Target: a minimum direct gap of 2.474 eV, within 0.080 eV. Candidates: 9 crystals that contain lanthanum. Each is calculated with MS2 in VASP, one at a time. Relaxation of the structures was done earlier with PBE, not with the method used here.

The table below gives the known mean atomic mass for each candidate.

```
candidate    structure  mean atomic mass (u)
LaYNb2O8            C2                  45.1
La2TiO5           Pnma                  50.7
LaYAl2O6         I-42m                  37.8
LaAgSO          P4/nmm                  73.7
LaCuSO          P4/nmm                  62.6
LaLuAl2O6          R32                  46.4
La2Ti3ZnO10      I-4m2                  40.4
LaAl2BiO6        I-42m                  49.8
LaAlO3          I4/mcm                  42.8
```

Earlier data on crystals that contain lanthanum show a trend. A higher mean atomic mass mostly comes with a smaller minimum direct gap. A first calculation on LaYAl2O6 gives 3.924 eV. The result exceeds the target. We move to LaCuSO, with a higher mean atomic mass of 62.6 u, and get 1.863 eV. From a straight line through the last two points, the target lies near a mean atomic mass of 55.2 u. We take La2TiO5, at 50.7 u, and get 3.888 eV. The search ends without a match. Based on the results so far and the search rule, the wanted crystal should have a mean atomic mass between 50.7 u and 62.6 u. No untried candidate falls in that range. The closest result was for LaCuSO, at 1.863 eV.